The target is a density of 2.823 g/cm³ within 0.200 g/cm³. Candidates are 10 crystals that contain silicon, calculated successively with TPSS in VASP. For guidance, the mean atomic mass of each candidate is listed:

| candidate | mean atomic mass (u) |
|---|---|
| GeSiC2 (Pmm2) | 31.2 |
| Nb2SiN (P4/mmm) | 57.0 |
| SiO2 (C222_1) | 20.0 |
| Zr3Si3N8 (R3) | 33.6 |
| MgSiAs2 (Pna2_1) | 50.6 |
| SiGeO4 (P-42_1m) | 27.5 |
| Si3GeO8 (Cmmm) | 23.7 |
| TaIrSi2 (Pmc2_1) | 107.3 |
| In2Si2O7 (C2/m) | 36.2 |
| SiGeO4 (Imm2) | 27.5 |

Earlier results for crystals that contain silicon show that a higher mean atomic mass mostly goes with a higher density, which guides the choice.

For SiGeO4 (P-42_1m), the first candidate, the density is 5.181 g/cm³. To lower the result, the next candidate has a lower mean atomic mass: SiO2 at 20.0 u, yielding 2.069 g/cm³. Linear estimation suggests a mean atomic mass of about 21.8 u. Among those left, Si3GeO8 (23.7 u) is closest, with a result of 4.721 g/cm³. No untried candidate has a mean atomic mass between 20.0 u and 23.7 u, the interval implied by the results so far and by the rule guiding the search. The search therefore ends without a match. The closest result is 2.069 g/cm³, for SiO2.